**Solving for the biaxial strain in the (100) plane at which Ba2VFeO6 (Pmm2) reaches a target mean nearest-neighbour distance**

The question is at which biaxial strain in the (100) plane the mean nearest-neighbour distance of Ba2VFeO6 (Pmm2) reaches 2.040 Å. A tolerance of 0.001 Å is allowed. Calculations with PBEsol in the unnamed plane-wave code answer it. The search is limited to the settings -4.5, -3, -1.5 and 0 %.

We start at 0 %. The result is 2.031 Å.

An extreme setting was tried first. The value there is too low. Only one direction is left open. Setting -1.5 % is run next. It yields 2.040 Å.

That lies within the tolerance. The search took two runs.